Selection among crystals that contain gallium by maximum zone-centre phonon frequency without LO shift

Objective: identify which of 12 crystals that contain gallium has a maximum zone-centre phonon frequency without LO shift of 725 cm⁻¹, within 30 cm⁻¹. The maximum zone-centre phonon frequency without LO shift is calculated with r2SCAN in the unnamed plane-wave code, one candidate at a time.

Candidate volumes per atom from earlier calculations are tabulated below.

\begin{tabular}{lr}
\hline
candidate & volume per atom (Å³) \\
\hline
GaRu (CsCl type) & 13.5 \\
Zn2GaCuTe4 (I-42m) & 27.9 \\
GaBPN (P3m1) & 11.8 \\
GaN (zinc blende) & 11.4 \\
AlGaCdSe4 (I-4) & 26.1 \\
Al3GaInP5 (R3m) & 21.5 \\
Al2Ga2SiO8 (C2/m) & 10.1 \\
Ga2O3 (P6\_3/mmc) & 10.2 \\
ScGaSiGeO7 (P1) & 11.3 \\
Ba2GaSbO6 (P4/mmm) & 13.3 \\
ScAl2GaN4 (P4/mmm) & 9.4 \\
Ga2Cu2Se3S (C2) & 21.0 \\
\hline
\end{tabular}

Guide for crystals that contain gallium: a larger volume per atom mostly means a lower maximum zone-centre phonon frequency without LO shift, according to earlier results.

First run: Al3GaInP5, giving 470 cm⁻¹. To raise the value, a crystal with a smaller volume per atom is taken: Ba2GaSbO6, at 13.3 Å³. Its result is 655 cm⁻¹. Joining the last two results by a straight line gives a volume per atom of roughly 10.2 Å³ for the target. The closest candidate left is Ga2O3, with 10.2 Å³. It gives 717 cm⁻¹. This crystal satisfies the requirement, so no further candidates are checked. Total: three runs.